The question was which biaxial strain in the (010) plane brings the density of Al3GaO6 (Cm) to 4.417 g/cm³, give or take 0.010 g/cm³. I answered it with PET-MAD-S 1.6 runs in UPET 0.3.1. We can only run it at -4.5, -3, -1.5 and 0 %.

At 0 %, the result was 4.227 g/cm³.

The value is too low. From physics, stretching a crystal usually lowers its density. So the next run uses -3 %. The result is 4.417 g/cm³.

This lies within the tolerance of the target. The search took two runs.